### Tuning the volume per atom of GaAlN2 (Pmn2_1) through the pressure

At which pressure does GaAlN2 (Pmn2_1) reach a volume per atom of 10.82 Å³, within 0.02 Å³? This is answered with SevenNet-l3i5+D3(BJ) calculations in SevenNet 0.13.0. Only the settings 0, 2, 4 and 6 GPa are available for calculation.

At 0 GPa, the first run yields 10.94 Å³. The last result was too high. The relevant physical fact is that pressure lowers the volume per atom. Accordingly, 2 GPa was chosen next. This run gave 10.83 Å³. This is within the tolerance. The search is complete.